## The density of states near the Fermi level of TiW (Cmmm) as a function of thickness of a film with (010) faces

Using r2SCAN+rVV10 in VASP, we search for the thickness of a film with (010) faces at which TiW (Cmmm) has a density of states near the Fermi level of 1.340 states/eV per atom, to within 0.010 states/eV per atom. Structural relaxation had been carried out with PBEsol before the present calculations. Calculations are available only at 4.5, 6.8, 9 and 11.3 Å.

At 11.3 Å, the first calculation yields 1.319 states/eV per atom. At the extreme setting the first result was too low, which leaves settings on one side only. The next run, at 6.8 Å, gave 1.487 states/eV per atom. Since the results at 6.8 Å and 11.3 Å bracket the target, we run at 9 Å, between the two, and obtain 1.345 states/eV per atom. The result meets the target of 1.340 states/eV per atom within the tolerance, ending the search after three runs.